Search for the biaxial strain in the (001) plane at which Hf2CN (P4/mmm) reaches a given mean nearest-neighbour distance

Goal: a mean nearest-neighbour distance of 2.2859 Å for Hf2CN (P4/mmm), within 0.0030 Å, by varying the biaxial strain in the (001) plane. All runs use PBE in SIESTA 5.4.2. Each run must use one of the following settings: -2.4, -1.6, -0.8 and 0 %.

Starting at -1.6 %, the result is 2.2655 Å.
With the value too low, the search moves toward 0 % because stretching a crystal usually moves its atoms apart. That run gives 2.3000 Å.
From a straight line through the last two results, the target lies near -0.65 %. At -0.8 %, the closest available setting, the result is 2.2839 Å.
This meets the target 2.2859 Å within the tolerance. The search ends here, after three runs.

For reference, the runs described above are listed below in the order they were carried out.

\begin{tabular}{lr}
\hline
strain (\%) & mean nearest-neighbour distance (Å) \\
\hline
-1.6 & 2.2655 \\
0 & 2.3000 \\
-0.8 & 2.2839 \\
\hline
\end{tabular}